# ZnTe (wurtzite): tuning the minimum direct gap through the pressure

For ZnTe (wurtzite), the minimum direct gap depends on the pressure. The aim is a minimum direct gap of 1.31 eV, within 0.02 eV. We calculate it with PBEsol+D3(BJ)+SOC in GPAW. A prior relaxation with PBEsol provided the crystal structures. Runs are possible at 0, 1.5, 3 and 6 GPa, and at no other setting.

A first calculation at 0 GPa yields 0.94 eV.

The value from the first run is too low. That run used the outermost setting, so nothing lies further in that direction. We therefore turn to 1.5 GPa, and obtain 1.07 eV.

A linear estimate from the last two results points to about 4.3 GPa. We take the closest setting, 3 GPa, and obtain 1.19 eV.

Progress was made, but not enough. Moving further, to 6 GPa, we obtain 1.31 eV.

This is within the tolerance. No further run is needed.